For Mg3ZnO4 (Pmm2) we ask which biaxial strain in the (010) plane gives a maximum zone-centre phonon frequency without LO shift of 540.0 cm⁻¹ within 2.0 cm⁻¹. The answer comes from a series of PBEsol calculations carried out in VASP. Our choice is restricted to -1.5, -0.75, 0, +0.75 and +1.5 %, because these are the only settings at which a run can be done.

The first run, at +1.5 %, gives 530.2 cm⁻¹. With the first run at one end of the range giving too low a value, the search can only continue toward the other end. The next step is +0.75 %, which yields 539.2 cm⁻¹. This matches the target of 540.0 cm⁻¹ within the tolerance, so the search stops after two runs.